We determine the pressure at which the volume per atom of GaBN2 (P-6m2) reaches 11.40 Å³ to within 0.06 Å³, using r2SCAN+D3(BJ) calculations performed with VASP 6.6.1. The available runs are restricted to settings of 0, 1, 2, 3 and 4 GPa.

The first run, at 0 GPa, gives 12.61 Å³. The current value is too high. As pressure lowers the volume per atom, the appropriate next setting is 1 GPa, for which the calculation returned 12.22 Å³.

A linear estimate from the last two runs gives about 3.1 GPa. The nearest setting that can be used is 3 GPa, yielding 11.64 Å³. The straight line through the preceding two runs meets the target at roughly 3.8 GPa. At the nearest available setting, 4 GPa, the result is 11.42 Å³. The value thus meets the target of 11.40 Å³ within the stated tolerance, and the search ends here after four runs.